The task for In2SbP (R3m) is to find the biaxial strain in the (11-20) plane that brings its mean nearest-neighbour distance to 2.635 Å, within 0.001 Å, using PBEsol calculations in VASP 6.6.1. Available settings for the runs: -0.8, 0, +0.8 and +1.6 %, and no others.

At 0 %, the first calculation returns 2.619 Å. Current result is too low, and stretching a crystal usually moves its atoms apart. That points to +1.6 %, which comes out at 2.635 Å. Close enough to 2.635 Å. Done after two runs.